## Determination of the strain along [100] under uniaxial stress yielding a specified uniaxial stress for Hf2Ta3WC6 (C2)

A uniaxial stress of -4.833 GPa, within 0.700 GPa, was sought for Hf2Ta3WC6 (C2) by varying the strain along [100] under uniaxial stress. All runs were performed with SevenNet-l3i5 in SevenNet. Calculations can be performed only at the following settings: -2, -1, +1 and +2 %.

The search was begun at -1 %, where -3.372 GPa was obtained.

The result up to this point was too high. This, together with the fact that more stretching needs more tensile stress, led to -2 % being calculated next, and -6.820 GPa was obtained.

The search ended without a suitable setting. The target of -4.833 GPa lies between the results for the neighbouring settings -2 % and -1 %, but neither is within the tolerance. The closer of the two is -1 %, with -3.372 GPa, and a straight line between the two results reaches the target at about -1.4 %.